For NaTi2AsC (P4mm), the strain along [100] under uniaxial stress giving a volume per atom of 18.97 Å³ within 0.01 Å³ is sought through PBEsol calculations in VASP. We considered exclusively the values -3.6, -2.4, -1.2 and 0 %.

Initially, at -3.6 %, the value is 18.88 Å³.
The value so far is too low. Since stretching a crystal usually gives it more volume, the next run uses -1.2 % and gives 18.98 Å³.
Agreement with the target of 18.97 Å³ is within the tolerance, which concludes the search after two runs.
Between the runs, interpolation puts exactly 18.97 Å³ at approximately -1.44 %.